This search covers 10 films that contain silicon. It looks for an ionisation energy of 8.682 eV, within 0.200 eV. Each run is an optB88-vdW calculation in SIESTA for a single candidate. Before these calculations, all structures were relaxed with PBE.

The band gap of each candidate is known from earlier calculations. The values are listed below.

| candidate | crystal structure | film | band gap (eV) |
|---|---|---|---|
| Si5Ge(11-20) | P3m1 | 3.9 Å, H-capped | 2.220 |
| Si2CN4(100) | Aea2 | 11.1 Å | 3.680 |
| ZrSiC2(11-20) | P6_3mc | 8.3 Å | 0.980 |
| SiGeO4(110) | C222_1 | 10.2 Å | 3.883 |
| SiGe5(010) | Imm2 | 18.2 Å, H-capped | 0.498 |
| ZnSiN2(11-20) | R3m | 9.2 Å | 1.239 |
| TiPtSi(110) | half-Heusler | 10.4 Å | 0.161 |
| SiO2(0001) | P3_121 | 7.4 Å | 3.583 |
| MgSiN2(010) | Pna2_1 | 6.5 Å | 2.711 |
| SiC(110) | zinc blende | 6.2 Å, H-capped | 2.641 |

Earlier results cover films that contain silicon. Within this group, the ionisation energy is mostly higher when the band gap is larger. This trend guides the next choice. First, ZnSiN2(11-20) is tried. Its ionisation energy is 5.606 eV. The last result is too low. A crystal with a larger band gap is next. This is Si2CN4(100), with a band gap of 3.680 eV. It gives 6.734 eV. The result falls short. The search moves to a larger band gap. The candidate is SiGeO4(110), at 3.883 eV. The result is 8.550 eV. The condition is fulfilled by this crystal. No further candidates are examined.